The question was at which pressure the lattice parameter a of CdSnSeS (P4/mmm) came to 4.086 Å, within 0.005 Å. This was answered by SevenNet-0 calculations in SevenNet. Only the settings 0, 1, 2, 3 and 4 GPa were available for runs.

A first calculation at 0 GPa gave 4.123 Å. Since the value was too high and pressure usually shortens the lattice parameters, the setting was moved to 2 GPa. That run gave 4.076 Å. Target bracketed by 0 GPa and 2 GPa. Next run at 1 GPa, in between: 4.099 Å. The search stopped without success. Runs at the neighbouring settings 1 GPa and 2 GPa fell on either side of the target, 4.086 Å, both outside the tolerance. 2 GPa was the closer, with 4.076 Å. By linear interpolation the target corresponded to about 1.6 GPa.